# Search among crystals that contain vanadium for a given maximum zone-centre phonon frequency without LO shift

The question is which of 14 crystals that contain vanadium reaches a maximum zone-centre phonon frequency without LO shift of 630.5 cm⁻¹, within 20.0 cm⁻¹. Candidates are calculated one after another using MACE-MPA-0 in MACE 0.3.16.

Each candidate and its volume per atom, computed earlier:

| candidate | structure | volume per atom (Å³) |
|---|---|---|
| VRuGe2 | Heusler | 14.2 |
| Ta2VAl9 | Fmmm | 15.0 |
| ZrVC2 | R3m | 13.8 |
| TaVMoO8 | Cm | 13.9 |
| TaVBe2Ga2 | P-6m2 | 12.7 |
| Nb3VC2 | P3m1 | 13.3 |
| Hf2TiVO8 | Cmm2 | 11.7 |
| TaVO4 | P-42_1m | 11.5 |
| V4ZnC3 | P6_3/mmc | 10.5 |
| TaNbV2C4 | P4/mmm | 10.2 |
| VWSn2S8 | C2/m | 22.0 |
| V3Ir | Pm-3n | 13.4 |
| HfVO4 | I-4m2 | 12.8 |
| SrVNiAs2 | I-4m2 | 20.0 |

Guide for the choice: in earlier results for crystals that contain vanadium, volume per atom and maximum zone-centre phonon frequency without LO shift mostly move in opposite directions, a larger volume per atom with a lower maximum zone-centre phonon frequency without LO shift.

VRuGe2 is calculated first and gives 138.5 cm⁻¹. Since the value is too low, TaNbV2C4 is tried next for its smaller volume per atom of 10.2 Å³. It gives 683.9 cm⁻¹. A linear estimate from the last two results points to a volume per atom near 10.6 Å³. The closest remaining candidate is V4ZnC3, at 10.5 Å³, which gives 629.7 cm⁻¹. Close enough to 630.5 cm⁻¹, so this crystal is the one looked for.